VCoSi (half-Heusler) and the share of Si replaced by Ge needed for a target volume per atom

We look for the share of Si replaced by Ge that brings the volume per atom of VCoSi (half-Heusler) to 13.452 Å³, within 0.030 Å³, using PBEsol calculations in VASP 6.6.1. Each candidate setting must come from this list: 0, 25, 50, 75 and 100 %.

At 75 %, the calculation returns 13.304 Å³.

Too low. To find the direction, we add a run at 25 % and obtain 12.997 Å³.

Fitting a straight line to the last two runs, we expect the target at about 99 %. The run at 100 %, the nearest setting, returns 13.463 Å³.

That is within the tolerance, so the search stops here.